### Search over thickness of a film with (110) faces for a target mean nearest-neighbour distance in LaMg (CsCl type)

The task is to find the thickness of a film with (110) faces at which the mean nearest-neighbour distance of LaMg (CsCl type) reaches 3.3743 Å, within 0.0009 Å, using PBE calculations in the unnamed code. The available settings were limited to 8.4, 11.2, 14 and 16.8 Å.

The first run, at 11.2 Å, gives 3.3798 Å. A second run at 16.8 Å is needed, because the value is too high and one point alone does not show the direction. It gives 3.3921 Å.

Moving the wrong way, the value drifted from the target, so the search turns to 8.4 Å, which gives 3.3741 Å. With this value inside the tolerance, the search stops after three runs.